We want to find the strain along [001] under uniaxial stress at which AlAs (zinc blende) has a volume per atom of 22.89 Å³, to within 0.01 Å³. The calculations use PBEsol in GPAW. Calculations can be done at -1, -0.5, 0, +0.5 and +1 % and at no other settings.

We start at 0 % and get 22.96 Å³.

We are too high at the moment. Recall that stretching a crystal usually gives it more volume. Following that, we try −0.5 % next, which gives 22.93 Å³.

From a linear estimate, the target should lie near −1.17 %. The closest setting available is −1 %, giving 22.89 Å³.

The run at −1 % gives 22.89 Å³, close enough to 22.89 Å³, and we stop after three runs.